The aim was to find the biaxial strain in its plane at which the mean nearest-neighbour distance of WPI (single layer) reached 2.5787 Å, within 0.0010 Å. Calculations with r2SCAN in the unnamed plane-wave code were used. Runs were possible only at -3, -1.5, 0, +1.5 and +3 %.

Run 1 was made at 0 % and gave 2.5650 Å. The last value came out too low. As stretching a crystal usually moves its atoms apart, the appropriate side was clear, and +3 % produced 2.5788 Å. As this lay within the tolerance, the search stopped here, having used two runs.